Among 12 crystals of space group P4/mmm, I want the one whose Debye temperature comes to 364.55 K within 10.00 K. The Debye temperature is calculated with PW91 in SIESTA, candidate by candidate. The mean atomic mass is already known for every candidate:

```
candidate  mean atomic mass (u)
LuIn2Ge                  119.31
PdIr                     149.32
Sr2NbSnO6                 48.29
LiLaAg2                   90.40
Ta2Cu                    141.82
LuAlIn2                  107.90
LuGaIn2                  118.58
Ba2SnPbO6                 69.66
LaZnPt2                  148.61
ScH2F                     16.49
LuIn2Si                  108.17
GaH2F                     22.68
```

I go by a trend from earlier results for crystals of space group P4/mmm: the ones with a higher mean atomic mass mostly have a lower Debye temperature.

Run 1 is LaZnPt2, giving 182.79 K. Since the value is too low, I pick LiLaAg2, whose mean atomic mass is lower at 90.40 u. Result: 194.64 K. That is below the target. I move to a lower mean atomic mass and take GaH2F (22.68 u), which gives 508.15 K. Drawing a straight line through the last two points, I expect the target near a mean atomic mass of 53.70 u. I take Sr2NbSnO6 (48.29 u) and get 491.06 K. The result is too high. Next is Ba2SnPbO6, with a mean atomic mass of 69.66 u, which is higher. It gives 416.58 K. No match found. I made five runs in total. The data so far and the search rule suggest the crystal should have a mean atomic mass from 69.66 u to 90.40 u, but every candidate left untried falls outside that range. The closest was Ba2SnPbO6 (416.58 K).